Tuning the mean nearest-neighbour distance of ZnSe (zinc blende) by share of Zn replaced by Mg

The goal is a mean nearest-neighbour distance of 2.45 Å for ZnSe (zinc blende), within 0.01 Å. The setting varied is the share of Zn replaced by Mg. Calculations use PET-MAD-S 1.6 in UPET. Only the settings 0, 25, 50, 75 and 100 % are available for runs.

The search starts at 100 %. The result is 2.58 Å.

An extreme setting was used first. Its result is too high. This leaves the settings on one side only. The workflow selects 50 % from them and obtains 2.49 Å.

The linear estimate through the two latest points is 28 %. Rounded to an available setting, this is 25 %. The calculation there gives 2.47 Å.

The change moved the value toward the target without reaching it. The next run continues in the same direction, at 0 %. It gives 2.45 Å.

This meets the tolerance. The workflow ends the search.